At which biaxial strain in the (001) plane does the density of Fe4Ni3Pt (C2/m) reach 10.49 g/cm³, within 0.02 g/cm³? We answer this with calculations using PET-OMat-S in UPET 0.3.1. Runs are available at -1, 0, +1 and +2 % and at no other settings.

Starting at 0 %, the calculation returns 10.34 g/cm³. The value so far is too low. We know that stretching a crystal usually lowers its density, so the next setting to try is -1 %. It gives 10.49 g/cm³. This result is close enough to the target, so the search stops after two runs.